### The effective electron mass of crystals that contain cadmium and the search for a match

There are 8 crystals that contain cadmium to choose from. We want one with an effective electron mass of 0.278 mₑ, give or take 0.009 mₑ. Each candidate is calculated in turn with LDA in Quantum ESPRESSO 7.5. The structures themselves were not relaxed here. That was done before, with PBEsol. Earlier calculations give the minimum direct gap of each candidate. The table lists them.

```
candidate          minimum direct gap (eV)
Be5CdSe6 (P3m1)                       1.34
CdS (P6_3mc)                          0.85
CdPbS2 (R-3m)                         1.01
ZnCd3S4 (P-43m)                       1.04
CaZn2Cd3S6 (P3m1)                     1.23
MgZn2Cd3S6 (P3m1)                     1.22
Zr2CdHgS6 (R32)                       1.09
CdS (zinc blende)                     0.83
```

Among crystals that contain cadmium, a larger minimum direct gap mostly goes with a larger effective electron mass, according to earlier results. The search uses this to pick the next candidate. We start with ZnCd3S4. The result is 0.112 mₑ. That falls short. Next is Be5CdSe6, whose minimum direct gap is larger at 1.34 eV. The calculation yields 0.322 mₑ. Draw a straight line through the last two points. It reaches the target at a minimum direct gap of roughly 1.28 eV. CaZn2Cd3S6, at 1.23 eV, is the closest match left. It gives 0.157 mₑ. The search ends here without a match. Going by the results so far and the rule behind the search, the wanted crystal should have a minimum direct gap between 1.23 eV and 1.34 eV. None of the untried candidates falls in that range. The closest result came from Be5CdSe6, at 0.322 mₑ.